For Li3N (P6/mmm), the biaxial strain in the (0001) plane is varied until the strain normal to the plane comes to 0.08 %, within 0.02 %. The calculations use r2SCAN in the unnamed plane-wave code. Calculations are limited to -2, -1, +1 and +2 %.

The first run, at +2 %, gives -0.18 %. Value too low. The correction follows from the fact that a crystal that is stretched in a plane usually gets thinner across it, so +1 % is run next and gives -0.09 %.

A linear estimate from the last two runs puts the target near -0.9 %. The next run is at -1 %, the closest setting available, and gives 0.09 %. That meets the target of 0.08 %. Search complete.